Shear modulus screening across crystals that contain zirconium

Question: which of 15 crystals that contain zirconium has a shear modulus of 97.7 GPa, within 5.0 GPa? The shear modulus is calculated with PET-OMat-S in UPET 0.3.1, one candidate at a time. The candidates and their formation energy, taken from earlier calculations:

<table>
<tr><th>candidate</th><th>structure</th><th>formation energy (eV/atom)</th></tr>
<tr><td>Zr3TaN4</td><td>R-3m</td><td>-1.6019</td></tr>
<tr><td>Zr2Ti3MoN6</td><td>Cm</td><td>-1.5121</td></tr>
<tr><td>ZrMoTe8</td><td>P422</td><td>-0.3521</td></tr>
<tr><td>Zr2WN3</td><td>P-3m1</td><td>-1.1780</td></tr>
<tr><td>ZrTaCo4Si4</td><td>Cmmm</td><td>-0.6471</td></tr>
<tr><td>ZrHf5CN5</td><td>Cm</td><td>-1.7040</td></tr>
<tr><td>Sc2Zr4GaTe2</td><td>Amm2</td><td>-0.6309</td></tr>
<tr><td>SrZrPI</td><td>R3m</td><td>-1.0718</td></tr>
<tr><td>ZrMoN2</td><td>P4/mmm</td><td>-0.9632</td></tr>
<tr><td>ZrTi2NbB8</td><td>Cmmm</td><td>-0.9357</td></tr>
<tr><td>Zr3Mo2N5</td><td>R-3m</td><td>-1.1672</td></tr>
<tr><td>ZrTi2Nb2N5</td><td>Cm</td><td>-1.4397</td></tr>
<tr><td>ZrCoP</td><td>half-Heusler</td><td>-0.9986</td></tr>
<tr><td>ZrTaAlC</td><td>P6_3mc</td><td>-0.6449</td></tr>
<tr><td>ZrTiSi2Ge2</td><td>F222</td><td>-0.4736</td></tr>
</table>

In earlier results for crystals that contain zirconium, formation energy and shear modulus mostly move in opposite directions, with a higher formation energy corresponding to a lower shear modulus. Candidates are chosen accordingly.

ZrMoTe8 is taken first. Result: 19.0 GPa. Below target, so the next choice is ZrCoP, with a lower formation energy of -0.9986 eV/atom. It yields 86.7 GPa. The straight line through the two latest results reaches the target near a formation energy of -1.1036 eV/atom. The nearest candidate left is SrZrPI, at -1.0718 eV/atom, which gives 22.2 GPa. The result for SrZrPI moved away from the target, against the rule of thumb. The formation energy is therefore not all that counts. The search continues. Since the result falls short of the target, the search turns to ZrHf5CN5, whose formation energy is lower, at -1.7040 eV/atom. Its result is 146.1 GPa. From the last two results, a linear estimate places the target at a formation energy of about -1.4570 eV/atom. The candidate nearest to this is ZrTi2Nb2N5, with a formation energy of -1.4397 eV/atom. It gives 127.5 GPa. The value is above the target. The next candidate, Zr2WN3, has a higher formation energy (-1.1780 eV/atom) and gives 98.1 GPa. This crystal satisfies the tolerance for the target value 97.7 GPa, which ends the search after six runs.